# The pressure at which Sb4Te3Se3 (C2/m) reaches a desired mean nearest-neighbour distance

We look for the pressure that brings the mean nearest-neighbour distance of Sb4Te3Se3 (C2/m) to 2.8560 Å, within 0.0020 Å, using PBE+D3(BJ) calculations in the unnamed plane-wave code. Each candidate setting must come from this list: 0, 1.5, 3 and 6 GPa.

The first run, at 0 GPa, gives 2.8796 Å. The current value is too high. It is known that pressure usually brings the atoms closer together, so the search shifts to 1.5 GPa and finds 2.8680 Å. Drawing a straight line through the two latest points puts the target near 3.1 GPa. At 3 GPa, the nearest setting we can use, the value is 2.8570 Å. That meets the target of 2.8560 Å within the tolerance, so no further runs are needed.